Calculations with LDA, performed in SIESTA, are used to determine the biaxial strain in the (110) plane at which GaN (zinc blende) attains a volume per atom of 11.360 Å³, within 0.030 Å³. The admissible settings for a run are limited to -1.2, 0, +1.2 and +2.4 %.

The initial run is made at 0 % and gives 11.167 Å³. At this stage the result was too low. It is known that stretching a crystal usually gives it more volume. Accordingly, the search moved to +2.4 %, where the calculated value was 11.564 Å³.

A linear estimate from the last two runs places the target near +1.2 %. The closest available setting is +1.2 %, which gives 11.362 Å³. This result lies within the tolerance, and the search ended.